Aim of these runs: find the share of Si replaced by Pb at which the density of states near the Fermi level of Si3GeSn2 (P3m1) comes to 0.190 states/eV per atom within 0.007 states/eV per atom. Method: PBE+SOC, program: SIESTA. The structures were relaxed beforehand with PBEsol, not with the method used here. My calculations are restricted to 0, 33.3, 66.7 and 100 %, so the answer has to come from those runs.

Starting point: 33.3 %, giving 0.068 states/eV per atom. Too low. With a single run I cannot tell the direction, so I make a second run at 66.7 %, which gives 0.158 states/eV per atom. Closer, but not there yet. I go on to 100 %, which gives 0.186 states/eV per atom. This is close enough to 0.190 states/eV per atom, and the search ends.